Matching a target change in volume per atom in Co2CuBiO4 (C2/m) by varying the pressure

The question here is at which pressure the change in volume per atom of Co2CuBiO4 (C2/m) reaches -9.432 %, within 0.300 %. We answer it with PBEsol calculations in the unnamed code. We were able to run the calculations at 5, 10, 15 and 20 GPa, and at no other settings.

We begin at 15 GPa, which yields -7.355 %. This is too high, and a single run does not show which way to go. A second run at 10 GPa gives -5.232 %. Based on a linear estimate through the last two runs, the target should lie at about 19.9 GPa. At 20 GPa, the nearest available setting, the result is -9.249 %. The result is close enough to the target of -9.432 %, and the search stops after three runs.